## Searching crystals of space group Imm2 for a target effective hole mass

Among 11 crystals of space group Imm2, we want one whose effective hole mass is 0.81 mₑ, within 0.01 mₑ. The effective hole mass is calculated for each candidate in turn, with PBEsol in Quantum ESPRESSO 7.5. Here is the minimum direct gap of each candidate, taken from earlier calculations:

| candidate | minimum direct gap (eV) |
|---|---|
| Al2Ga3As5 | 0.94 |
| Zn3Te2Se | 1.04 |
| AlGa2In2P5 | 1.20 |
| AlIn2N3 | 0.51 |
| AlGa2SbAs2 | 0.41 |
| Si9Ge | 0.65 |
| Zn5TeSe4 | 0.88 |
| Sc3AlInN5 | 0.99 |
| Mg7Se6S | 2.53 |
| Al3SbAsP | 1.11 |
| MgCd2Te3 | 1.18 |

The choice is guided by earlier results for crystals of space group Imm2, where a larger minimum direct gap usually came with a larger effective hole mass.

1. We start with Al2Ga3As5. Its effective hole mass is 0.14 mₑ.
2. Below target, so on to Mg7Se6S, where the minimum direct gap is larger (2.53 eV). It gives 0.81 mₑ.

The search is done, since this crystal is the match. Total: two runs.